## The mean nearest-neighbour distance of Ba3HfTi2O9 (Pmm2) as a function of strain along [010] under uniaxial stress: locating a target value

Our question concerns Ba3HfTi2O9 (Pmm2): which strain along [010] under uniaxial stress yields a mean nearest-neighbour distance of 2.1206 Å within 0.0006 Å? We proceed by running r2SCAN calculations in VASP. Calculations are available only at -1.6, -0.8, 0, +0.8 and +1.6 %, so the answer has to be one of these settings.

At 0 %, the starting point, the result is 2.1238 Å. With the value too high, the relevant fact is that stretching a crystal usually moves its atoms apart. Accordingly the next run uses -0.8 %, giving 2.1207 Å. Since this is within the tolerance of the target value, the search is complete after two runs.